# Which of the crystals of space group Pc has the wanted Debye temperature

The task: among 14 crystals of space group Pc, find one with a Debye temperature of 542.09 K, give or take 20.00 K. Each candidate is calculated separately with MACE-MPA-0, using MACE. Earlier calculations give the mean nearest-neighbour distance for each candidate, as listed here.

| candidate | mean nearest-neighbour distance (Å) |
|---|---|
| HfTiSe4 | 2.6003 |
| Zn2SiGeP4 | 2.3125 |
| Si3Ge3Sn2 | 2.4663 |
| TiNbO4 | 2.0056 |
| Si6GeSn4C | 2.2725 |
| Na2BeSiO4 | 1.8211 |
| InAgTeSe | 2.7032 |
| Zn2SiSnN4 | 1.9049 |
| HfTa2NbV2C4 | 2.1430 |
| ZnCdSiGeO6 | 1.8952 |
| YTaSiGe | 2.6008 |
| HfTiS4 | 2.4781 |
| NaLiAl2O4 | 1.8696 |
| Mg2SiGeN4 | 1.8729 |

Earlier results for crystals of space group Pc show that those with a larger mean nearest-neighbour distance mostly have a lower Debye temperature. We use this to guide the choice.

First up is Na2BeSiO4, with a result of 654.74 K. Since the result exceeds the target, the next candidate has a larger mean nearest-neighbour distance. This is TiNbO4 (2.0056 Å), which gives 548.22 K. The calculation for TiNbO4 gives 548.22 K, which meets the target of 542.09 K. In all, the search needed two runs.